I tried to identify which of 12 crystals that contain sodium has a bulk modulus matching 101.7 GPa within 3.0 GPa. For this I ran MACE-MPA-0 calculations in MACE 0.3.16, one candidate at a time.

I started from earlier calculations of the mean nearest-neighbour distance, which I collected for all candidates in this table:

```json
[
  {"candidate": "Na3PSe2S2", "structure": "Cc", "mean nearest-neighbour distance (Å)": 2.4226},
  {"candidate": "NaSr6LiIr2O12", "structure": "R32", "mean nearest-neighbour distance (Å)": 2.1794},
  {"candidate": "Na2TaNbO6", "structure": "R-3", "mean nearest-neighbour distance (Å)": 2.0865},
  {"candidate": "Na2NbBiO6", "structure": "R3", "mean nearest-neighbour distance (Å)": 2.1019},
  {"candidate": "K3NaTe2O6", "structure": "P-3", "mean nearest-neighbour distance (Å)": 2.1759},
  {"candidate": "CsNa2Bi", "structure": "Heusler", "mean nearest-neighbour distance (Å)": 3.5833},
  {"candidate": "NaV2S4", "structure": "P2/m", "mean nearest-neighbour distance (Å)": 2.4435},
  {"candidate": "NaZrTiBiO6", "structure": "Cm", "mean nearest-neighbour distance (Å)": 1.9939},
  {"candidate": "NaSrIn3P4", "structure": "P-43m", "mean nearest-neighbour distance (Å)": 2.6660},
  {"candidate": "NaLi5MnCl8", "structure": "Immm", "mean nearest-neighbour distance (Å)": 2.5811},
  {"candidate": "K5NaAu2O2", "structure": "I4/mmm", "mean nearest-neighbour distance (Å)": 2.7265},
  {"candidate": "NaGaSiGeO6", "structure": "C2", "mean nearest-neighbour distance (Å)": 1.7809}
]
```

Since earlier results for crystals that contain sodium show that a larger mean nearest-neighbour distance mostly means a lower bulk modulus, I used the mean nearest-neighbour distance to decide where to look next.

I started with NaZrTiBiO6, which gave 56.1 GPa. Since the result was below the target, I moved to a smaller mean nearest-neighbour distance and tried NaGaSiGeO6 (1.7809 Å), which gave 101.3 GPa. So this is the crystal I was searching for, and I stopped at this point.